### The strain along [110] under uniaxial stress required for a target band gap in HfSnO4 (P-42_1m)

To locate the strain along [110] under uniaxial stress that brings the band gap of HfSnO4 (P-42_1m) to 3.42 eV (tolerance 0.01 eV), we carried out a series of r2SCAN calculations with VASP. Calculations are available only at the following settings: -3, -1.5, 0, +1.5 and +3 %.

An initial calculation at 0 % yields 3.35 eV. This is too low, and since the direction of change is not yet known, a second run was made at +3 %. It gives 3.18 eV. Drawing a straight line through the two most recent runs gives an estimate of about -1.2 %. The nearest setting available is -1.5 %, which yields 3.42 eV. This lies within the tolerance of the target value, and the search therefore stops here.